**Finding the share of Ti replaced by Nb that gives TiAl3 (Cu3Au type) a target volume per atom**

The question is at which share of Ti replaced by Nb the volume per atom of TiAl3 (Cu3Au type) reaches 15.66 Å³, within 0.01 Å³. This is answered by calculations with r2SCAN in GPAW. Apart from 0, 25, 50, 75 and 100 %, no settings are accessible to the runs.

A first calculation was made at 100 %, giving 15.70 Å³.

The first run was made at an extreme of the available settings, and its result was too high. Only settings on one side therefore remain, so 75 % was tried next. This gave 15.66 Å³. With this, the tolerance is satisfied and the search was stopped.